### Required pressure for a given elastic constant C44 of PtSn (NiAs type)

I want to know at what pressure the elastic constant C44 of PtSn (NiAs type) comes to 62.6 GPa, within 0.7 GPa, and I determine this from PET-OMAD-S calculations run in UPET. For this check, calculations are possible at 0, 2, 4 and 6 GPa only, and I cannot add intermediate settings.

A first calculation at 6 GPa yields 72.3 GPa. The first run was at the end of the setting range, and its value was too high. With only one direction left, I moved to 4 GPa, which gave 67.5 GPa. The straight line through the last two results meets the target at about 2.0 GPa. At 2 GPa, the closest setting, the result is 62.7 GPa. That meets the target within tolerance. I ended the search after three runs.

The table below lists every run described above, in the order I made them.

```
pressure (GPa)  C44 (GPa)
6                    72.3
4                    67.5
2                    62.7
```